Which of 17 films with (11-20) faces has a surface energy of 2.056 J/m², within 0.080 J/m²? Candidates are calculated one at a time with PET-OMat-S in UPET. From earlier runs, the mean nearest-neighbour distance of each candidate is as follows.

```
candidate,crystal structure,film,mean nearest-neighbour distance (Å)
ZnCdO2(11-20),R3m,10.1 Å,2.009
Ti4AlCdC2(11-20),P-6m2,4.6 Å,2.241
CoAuSi4(11-20),R-3m,3.9 Å,2.296
FeSb(11-20),NiAs type,4.0 Å,2.545
CsKBr2(11-20),R-3m,9.9 Å,3.329
In2AsP(11-20),R-3m,9.8 Å,2.718
ZrS(11-20),WC type,5.2 Å,2.575
In2SbN(11-20),R3m,7.8 Å,2.349
HfFe2MoSb2(11-20),R3m,6.3 Å,2.473
CrCdSe2(11-20),R3m,8.3 Å,2.530
NbSiC2(11-20),R3m,4.8 Å,1.898
CoPtO2(11-20),R-3m,8.4 Å,1.932
NiCu(11-20),WC type,6.2 Å,2.409
Al6CoCu2Ag(11-20),P3m1,8.3 Å,2.448
NbVC(11-20),P3m1,4.5 Å,2.017
Zn5Se4S(11-20),R3m,8.0 Å,2.393
BN(11-20),wurtzite,8.9 Å,1.511
```

Earlier results for films with (11-20) faces show that those with a larger mean nearest-neighbour distance mostly have a lower surface energy. This guides the choice among the candidates. For NbVC(11-20), the first candidate, the calculated surface energy is 2.867 J/m². With the value too high, NiCu(11-20) comes next for its larger mean nearest-neighbour distance of 2.409 Å, and it gives 2.088 J/m². Found it. This crystal meets the tolerance after two runs.